The task is set for IrRuO4 (Cmmm). At which biaxial strain in the (100) plane does its mean nearest-neighbour distance come to 1.959 Å, within 0.001 Å? Calculations with MACE-MPA-0 in MACE 0.3.16 are used to answer this. Only the settings -2.25, -1.5, -0.75 and 0 % are available for runs.

The search is started at −1.5 %. The result is 1.967 Å.
−2.25 % is chosen next. The reason is that the current value is too high and stretching a crystal usually moves its atoms apart. The run at −2.25 % gives 1.959 Å.
The result is close enough to 1.959 Å, and the search is complete.